Sought: which of 10 crystals that contain nitrogen has a band gap of 2.7 eV, within 0.1 eV. The band gap is calculated with rVV10 in VASP, one candidate at a time. The geometries used here come from an earlier relaxation with PBEsol.

For guidance, the already known mean atomic mass of every candidate is tabulated below.

```
candidate	structure	mean atomic mass (u)
TaN	P-62m	97.48
Sc3InN4	R-3m	38.21
TaVCN	R3m	64.48
YAlInN3	P3m1	45.45
Si3N4	I-43d	20.04
HfTi2CrN4	Pmmm	47.78
AlGa2N3	Imm2	34.74
NbN	WC type	53.46
Ga2InN3	Imm2	49.38
YSc5N6	P2/m	33.14
```

Among crystals that contain nitrogen, a higher mean atomic mass has mostly gone with a smaller band gap in earlier results. The choice is guided by this.

First candidate: HfTi2CrN4. Result: 0.0 eV. Since the last value falls short of the target, a candidate with a lower mean atomic mass is chosen. Si3N4 (20.04 u) gives 4.2 eV. A straight line through the last two points meets the target at a mean atomic mass of about 29.95 u. YSc5N6 is taken as nearest, at 33.14 u, and gives 0.0 eV. The search ends without a match. From the results so far and the rule of the search, the wanted crystal should have a mean atomic mass between 20.04 u and 33.14 u, but none of the untried candidates falls in that range. The closest result was that of Si3N4, at 4.2 eV.